The aim here is to find the strain along [0001] under uniaxial stress at which MgZnSiGeO6 (R3) attains a volume per atom of 9.76 Å³, to within 0.01 Å³. The answer comes from calculations with PET-OMat-S, run in UPET 0.3.1. Calculations are available only at the following settings: -0.5, 0, +0.5 and +1 %.

The search begins at 0 %, where the result is 9.69 Å³.

It is well established that stretching a crystal usually gives it more volume. As the current result was too low, the setting +0.5 % was the sensible next choice, and it returned 9.72 Å³.

Drawing a straight line through the last two points places the target near +1.17 %. The run is made at +1 %, the nearest possible setting, and returns 9.76 Å³.

This meets the target within the tolerance, and three runs were needed in all.